Which shear strain between [11-20] and [0001] gives the minimum direct gap we want for Al3As2P (P3m1)

For Al3As2P (P3m1) we search for the shear strain between [11-20] and [0001] that gives a minimum direct gap of 1.981 eV within 0.005 eV. Each run is a PBE calculation in GPAW. Only 0, +1.5, +3 and +4.5 % are available as settings for a run.

The first run, at 0 %, gives 1.999 eV. The first run sat at one end of the available range and came out too high, so only settings on one side remain. The next run uses +3 % and gives 1.942 eV. Fitting a straight line to the last two runs gives an estimate of about +0.9 %. We take +1.5 %, as close as we can get, and obtain 1.980 eV. That is within the tolerance, so the search ends here.